This search sought the biaxial strain in the (0001) plane giving WMoSe2S2 (P-6m2) a maximum zone-centre phonon frequency without LO shift of 442.38 cm⁻¹, within 1.00 cm⁻¹. All runs used PBE+D3(BJ) with GPAW. Runs were possible only at 0, +1.2, +2.4 and +3.6 %.

At +3.6 %, the first run gave 434.13 cm⁻¹.

An initial value below the target, obtained at the limit of the range, left settings on only one side to try. Next was +1.2 %: 449.27 cm⁻¹.

A straight line through the last two runs reached the target at about +2.3 %. The nearest available setting, +2.4 %, gave 442.28 cm⁻¹.

The result fell inside the tolerance, so no further runs were made. The search took three runs.